Steering the volume per atom of WMoO6 (P4/n) with the biaxial strain in the (001) plane

This search looks for the biaxial strain in the (001) plane that gives WMoO6 (P4/n) a volume per atom of 13.740 Å³, within 0.040 Å³. Each run is a calculation with PBEsol in GPAW. The calculations could be run only at -1.2, 0, +1.2 and +2.4 %.

We start at -1.2 %. The result is 13.184 Å³. The value stands too low at this point. Because stretching a crystal usually gives it more volume, the right move is clear. The search goes to 0 %. There it finds 13.431 Å³. Following a straight line through the last two points leads to about +1.5 %. The nearest setting on offer is +1.2 %, and it yields 13.716 Å³. This meets the target closely enough, and the search ends.